We have 14 crystals of three elements and want one whose minimum direct gap is 2.08 eV, give or take 0.20 eV. We calculate the minimum direct gap for one candidate after another with r2SCAN in VASP 6.6.1. We take the crystal structures as relaxed beforehand with PBEsol, and compute everything here on top of them. For each candidate, the mean atomic mass is already known. Here it is:

```
candidate         mean atomic mass (u)
Mg4Ta2O9 (P321)                   40.2
Hg3PbTe4 (Cm)                    164.9
HgZnTe2 (P3m1)                   130.3
Ta3B3N8 (P-6)                     49.1
Al2InN3 (I4/mmm)                  35.1
Sc2InN3 (I4/mmm)                  41.1
ZrSi5Ge6 (P3m1)                   55.6
LuSF (R-3m)                       75.3
Ge2SiN4 (Cc)                      32.8
CdZnS2 (P-6m2)                    60.5
LiNbO3 (R-3)                      29.6
Li2BrCl (Amm2)                    32.3
Cd2HgTe3 (I-4m2)                 134.7
Ge3PbSe4 (Cm)                     92.6
```

Among crystals of three elements, a higher mean atomic mass mostly goes with a smaller minimum direct gap, judging by earlier results. That guides our choice here.

1. We begin with Ge3PbSe4 and get 0.39 eV.
2. The result is below the target, so we go for a lower mean atomic mass. With Ta3B3N8, at 49.1 u, we get 2.01 eV.

This crystal fits 2.08 eV, and the search ends here after two runs.